## Looking through films that contain cadmium for a given ionisation energy

Among 11 films that contain cadmium, which one has an ionisation energy of 7.0 eV to within 0.1 eV? We calculate the ionisation energy with PBEsol in Quantum ESPRESSO, taking one candidate at a time. For each candidate, the mean nearest-neighbour distance is already known from earlier calculations, and we list it below.

```
candidate       crystal structure    film  mean nearest-neighbour distance (Å)
CdCu2SnO4(010)               C2/m   6.5 Å                                1.905
CdSe(110)             zinc blende   4.3 Å                                2.563
ZnCdO2(11-20)                 R3m   8.4 Å                                1.971
CdPb3S4(11-20)               R-3m   6.1 Å                                2.617
V2CdO6(010)                  C2/m   7.1 Å                                1.759
CdPb3Te4(100)                C2/m  14.6 Å                                2.980
Cd2SnO4(010)                 Pbam  10.0 Å                                2.101
CdF2(111)                fluorite   9.3 Å                                2.335
MgCd4Se5(100)               I-4m2   8.6 Å                                2.574
Cd2TeSe(11-20)                R3m   6.7 Å                                2.642
ZnCdSe2(11-20)                R3m   6.2 Å                                2.451
```

Earlier results for films that contain cadmium show that those with a larger mean nearest-neighbour distance mostly have a lower ionisation energy. We use this to guide the choice among the candidates.

For Cd2TeSe(11-20), the first candidate, the calculation yields 5.4 eV.

Too low. Following the rule of thumb, we move to a smaller mean nearest-neighbour distance and calculate ZnCdO2(11-20) (1.971 Å), which gives 5.7 eV.

We are below the target, so a crystal with a smaller mean nearest-neighbour distance comes next. For V2CdO6(010), with 1.759 Å, the value is 7.0 eV.

With this value inside the tolerance, the search is complete after three runs, and this crystal is the one sought.